Using SevenNet-l3i5 in SevenNet, we calculate the volume per atom of 12 crystals of four elements one by one until one comes within 0.700 Å³ of 14.556 Å³. The mean atomic mass is already known for every candidate, as listed below.

```json
[
  {"candidate": "Sr3Zr2NbO9", "structure": "P4/mmm", "mean atomic mass (u)": 45},
  {"candidate": "ScTa2AlO8", "structure": "P2", "mean atomic mass (u)": 47},
  {"candidate": "Mg2Sn2Te3S", "structure": "Pmmm", "mean atomic mass (u)": 88},
  {"candidate": "CsLuSeS", "structure": "P2/m", "mean atomic mass (u)": 105},
  {"candidate": "TiAl3Ni3W", "structure": "R3m", "mean atomic mass (u)": 61},
  {"candidate": "NaGaSO", "structure": "P3m1", "mean atomic mass (u)": 35},
  {"candidate": "HfCoNi2Si4", "structure": "Pm", "mean atomic mass (u)": 58},
  {"candidate": "Si4GeSnN8", "structure": "P1", "mean atomic mass (u)": 30},
  {"candidate": "HfGe2SnO8", "structure": "P-1", "mean atomic mass (u)": 48},
  {"candidate": "YGaNi3Bi", "structure": "P-6m2", "mean atomic mass (u)": 91},
  {"candidate": "SrSc2TiO6", "structure": "R32", "mean atomic mass (u)": 32},
  {"candidate": "CaMgSi2O6", "structure": "C2/c", "mean atomic mass (u)": 22}
]
```

Earlier results for crystals of four elements show that those with a higher mean atomic mass mostly have a larger volume per atom. We use that to pick the next candidate.

The first candidate, Si4GeSnN8, gives 11.021 Å³.

Since that falls short, we go for a higher mean atomic mass. Sr3Zr2NbO9, with a mean atomic mass of 45 u, gives 14.457 Å³.

This one is close enough to 14.556 Å³: Sr3Zr2NbO9 gives 14.457 Å³. That makes two runs altogether.